Our question is at what pressure the band gap of ZrHfSi2O8 (I-4m2) reaches 4.88 eV, allowing a tolerance of 0.02 eV. To answer it, we run calculations with PBEsol in VASP. Only 0, 5, 10, 15 and 20 GPa are available as settings for the runs, and any answer must be chosen from among them.

To get started, we calculate at 10 GPa and obtain 4.99 eV. This is too high, but from a single run we cannot yet tell which way to go, so we make a second run at 5 GPa. It gives 4.89 eV. That result is close enough to the target, 4.88 eV, and the search ends after two runs.